**Selecting crystals that contain titanium by formation energy**

The formation energy of 13 crystals that contain titanium is calculated one by one with MACE-MPA-0 in MACE until one comes to -2.34 eV/atom within 0.10 eV/atom.

For each candidate, the mean nearest-neighbour distance is known from earlier calculations:

| candidate | structure | mean nearest-neighbour distance (Å) |
|---|---|---|
| Zr2TiVSi4 | Pmm2 | 2.588 |
| ZrTiGe2O6 | P4mm | 2.006 |
| ZrTiGe | Cmcm | 2.681 |
| Ti3GeN4O2 | P1 | 1.836 |
| LuTiSO2 | P4/mmm | 2.180 |
| CaTi2O4 | Cmcm | 2.069 |
| ZrTi3Si4 | Pm | 2.497 |
| Hf3TiSe8 | Pmm2 | 2.578 |
| ZrTiSi2O8 | P321 | 1.719 |
| KTi2BiO6 | Pmm2 | 2.005 |
| TiNbC2 | R-3m | 2.199 |
| Ti5Ru3 | P4/mmm | 2.646 |
| TiVSi2Ge2 | C2 | 2.565 |

The candidates are crystals that contain titanium. Earlier results for crystals that contain titanium indicate that a larger mean nearest-neighbour distance mostly comes with a higher formation energy, and this guides which candidate is tried.

1. The search begins with CaTi2O4, whose formation energy comes out at -3.11 eV/atom.
2. The result falls short of the target. Next is TiNbC2, whose mean nearest-neighbour distance is larger at 2.199 Å, and it gives -0.74 eV/atom.
3. The last two results, joined by a straight line, point to a mean nearest-neighbour distance of about 2.111 Å. Of the remaining crystals, LuTiSO2 (2.180 Å) is nearest, with -2.38 eV/atom.

The search stops here, since this crystal meets the target. Total: three runs.